Finding a target band gap among crystals that contain zirconium

Calculations with r2SCANh in VASP 6.6.1, one candidate at a time, should find which of 10 crystals that contain zirconium has a band gap of 3.7 eV within 0.2 eV. We use crystal structures that PBEsol relaxed beforehand.

For every candidate, we already know the mean atomic mass, listed here:

| candidate | structure | mean atomic mass (u) |
|---|---|---|
| Ba2ZrSnO6 | P4/mmm | 58.1 |
| ZrSiO4 | I4_1/amd | 30.6 |
| ZrHfO4 | I4_1/a | 55.6 |
| Ba2ZrTiO6 | P4/mmm | 51.0 |
| ZrTiO4 | Cmmm | 33.8 |
| ZrSnPb2Se6 | Cm | 109.8 |
| ZrHfSi2O8 | I-4m2 | 37.8 |
| ZrNiSn | half-Heusler | 89.5 |
| ZrTiPb2O6 | I4/m | 64.9 |
| ZrHfPb2Se6 | Cm | 115.8 |

The choice follows a trend from earlier results for crystals that contain zirconium: those with a higher mean atomic mass mostly have a smaller band gap. The first candidate, ZrHfSi2O8, gives 6.4 eV. Too high, so we pick a crystal with a higher mean atomic mass, namely ZrNiSn at 89.5 u. It yields 0.9 eV. Joining the last two results by a straight line, we expect the target at a mean atomic mass of about 63.2 u. ZrTiPb2O6 (I4/m), at 64.9 u, lies nearest and gives 3.2 eV. A straight line through the last two results puts the target at a mean atomic mass of about 59.6 u. Among the crystals left, Ba2ZrSnO6 comes nearest with 58.1 u, and it gives 4.0 eV. The search ends here without a match. The results so far, together with the rule that guides the search, place the wanted crystal at a mean atomic mass between 58.1 u and 64.9 u, but none of the untried candidates falls in that range. The closest result is that of Ba2ZrSnO6, at 4.0 eV.